This memo reports a search for the strain along [11-20] under uniaxial stress at which InAgO2 (R-3m) has a volume per atom of 14.77 Å³, to within 0.01 Å³. All runs use WC in SIESTA. Only the following settings can be checked: -3, -2, -1 and 0 %.

Run 1 was made at 0 % and gave 14.92 Å³. So far the value is too high, and stretching a crystal usually gives it more volume. On that basis -1 % is next. Outcome: 14.85 Å³.

Drawing a straight line through the last two results puts the target near -2.1 %. At -2 %, the nearest setting available, the result is 14.78 Å³. That is within tolerance of the target, so the search stops here.

Run log, in chronological order:

<table>
<tr><th>strain (%)</th><th>volume per atom (Å³)</th></tr>
<tr><td>0</td><td>14.92</td></tr>
<tr><td>-1</td><td>14.85</td></tr>
<tr><td>-2</td><td>14.78</td></tr>
</table>